### Selecting one of the crystals of space group C2/m by its effective hole mass

Target: an effective hole mass of 1.438 mₑ ± 0.060 mₑ. Candidates: 12 crystals of space group C2/m. Method: PBEsol, GPAW 26.7.0, one candidate per run. Earlier calculations give the following values of band gap for the candidates.

| candidate | band gap (eV) |
|---|---|
| Sc3Al3In2N8 | 1.1 |
| Ca2TaBiO6 | 2.2 |
| Pb7Bi4Se13 | 0.4 |
| Ba2LaAg5Te6 | 0.7 |
| TaAlO4 | 4.0 |
| TaInN2O | 0.6 |
| Zn2As2O7 | 1.9 |
| Y4Hf2TiSnO14 | 3.0 |
| SiGe2SnO8 | 1.8 |
| ZrGe3O8 | 1.9 |
| Li2YBiS4 | 1.9 |
| Ba2LaAg5S6 | 1.2 |

Among crystals of space group C2/m, earlier calculations indicate that a larger band gap usually goes with a larger effective hole mass, and the search is guided accordingly.

First to be calculated is Ca2TaBiO6, with 0.561 mₑ. Since the value lies below the target, TaAlO4 is chosen for its larger band gap of 4.0 eV. Its result is 2.613 mₑ. On a linear estimate the target corresponds to a band gap of about 3.0 eV. Among those left, Y4Hf2TiSnO14 lies closest with 3.0 eV. Its result is 1.066 mₑ. Search concluded without a match. On the results so far and the selection rule, the sought crystal should have a band gap between 3.0 eV and 4.0 eV, yet none of the remaining candidates falls within that interval. The closest value obtained was that of Y4Hf2TiSnO14, at 1.066 mₑ.